### Finding the share of Zn replaced by Mg that gives Zn2SnO4 (spinel) a chosen lattice parameter a

This search concerns Zn2SnO4 (spinel). We want its lattice parameter a to come to 8.7288 Å, within 0.0040 Å, by choosing the share of Zn replaced by Mg. Each setting is calculated with MACE-MPA-0 in MACE. The runs are limited to 0, 25, 50, 75 and 100 %.

A first run at 75 % gives 8.6862 Å. The value falls short of the target. A second run is needed to see the trend. At 50 % we get 8.7088 Å. A linear estimate from the last two runs points to about 28 %. We take the nearest setting, 25 %. The result is 8.7310 Å. The tolerance is met. The search took three runs in total.